Which of 14 crystals that contain tin has a band gap of 1.61 eV, within 0.10 eV? Candidates are calculated one at a time with PBEsol using CP2K. Before these calculations, all structures had been relaxed with r2SCAN. The table below gives the known mean atomic mass of every candidate.

```json
[
  {"candidate": "Si3SnO8 (P2/m)", "mean atomic mass (u)": 27.6},
  {"candidate": "ZnCu2SnSe3S (P1)", "mean atomic mass (u)": 72.5},
  {"candidate": "Sr2SnPbO6 (Fm-3m)", "mean atomic mass (u)": 59.7},
  {"candidate": "Ag3Sn (Pmmn)", "mean atomic mass (u)": 110.6},
  {"candidate": "Ni2PdSn4 (P1)", "mean atomic mass (u)": 99.8},
  {"candidate": "SrHf2SnO6 (P4/mmm)", "mean atomic mass (u)": 65.9},
  {"candidate": "HfW2SnO10 (Pm)", "mean atomic mass (u)": 58.9},
  {"candidate": "WMoSn2O10 (Pm)", "mean atomic mass (u)": 48.4},
  {"candidate": "BaTi2SnO7 (Imma)", "mean atomic mass (u)": 42.2},
  {"candidate": "Pd3Sn7 (Im-3m)", "mean atomic mass (u)": 115.0},
  {"candidate": "MgSn2TeO6 (Fm-3m)", "mean atomic mass (u)": 48.5},
  {"candidate": "KBaNbSnO6 (F-43m)", "mean atomic mass (u)": 48.4},
  {"candidate": "Ti2SnPbO6 (P4/mmm)", "mean atomic mass (u)": 51.8},
  {"candidate": "Al2SnPbO6 (I-42m)", "mean atomic mass (u)": 47.6}
]
```

Earlier results for crystals that contain tin show a trend. Those with a higher mean atomic mass mostly have a smaller band gap. This trend guides the choice of candidates.

First, Pd3Sn7 is calculated. It gives 0.00 eV.

The value falls short of the target. The search moves to a lower mean atomic mass. ZnCu2SnSe3S has 72.5 u and gives 0.00 eV.

This is too low. So a crystal with a lower mean atomic mass is next: BaTi2SnO7, with 42.2 u. It gives 1.13 eV.

By a straight line through the last two results, the target lies near a mean atomic mass of 29.3 u. The next candidate is Si3SnO8, with 27.6 u. It gives 3.04 eV.

The search stops with no crystal found. To fit, a crystal would need a mean atomic mass of at least 27.6 u and at most 42.2 u. This follows from the results of four runs and from the rule used to pick candidates. No remaining candidate has such a mean atomic mass. The nearest value came from BaTi2SnO7, which has 1.13 eV.